The task is to find the biaxial strain in the (001) plane at which ZrNbCrN3 (I4mm) has an in-plane stress of -4.3 GPa, to within 0.4 GPa. The answer is sought through PET-OMat-S calculations in UPET. Calculations are available at the following settings only: -1, -0.5, +0.5 and +1 %.

The first calculation, at -0.5 %, yields -1.9 GPa.

Given that more stretching needs more tensile stress, a value that is too high points towards -1 %. The run at that setting gives -4.3 GPa. The result meets the target within the tolerance, and the search stops here, after two runs.